For In4Sb3As (P-43m), the share of In replaced by Sn is sought at which the lattice parameter a equals 6.483 Å to within 0.003 Å. The calculations employ r2SCAN and were run in VASP. Calculations can be carried out only at the following settings: 0, 6.25, 12.5 and 25 %.

The initial run was made at 0 % and produced 6.450 Å.

The starting setting was the most extreme one available. Its value fell short of the target. Settings on the far side do not exist, so the search moved the other way. With 12.5 %, the value is 6.485 Å.

This value agrees with the target of 6.483 Å within the tolerance, and the search ends here.